# Search over strain along [0001] under uniaxial stress for a set density in Ta2Nb2VMoN6 (P-6)

Runs with PBEsol in VASP 6.6.1 are used to pin down the strain along [0001] under uniaxial stress at which the density of Ta2Nb2VMoN6 (P-6) equals 9.840 g/cm³, to within 0.008 g/cm³. We can run at 0, +1, +2 and +3 % and at no other settings.

Starting at 0 %, the result is 10.004 g/cm³. Because stretching a crystal usually lowers its density, and the current value is too high, +2 % is the setting to try next. It gives 9.896 g/cm³. On a straight line through the last two results, the target would lie at about +3.0 %. The nearest setting to hand is +3 %. It gives 9.843 g/cm³. That meets the target: +3 %, with 9.843 g/cm³, after three runs in all.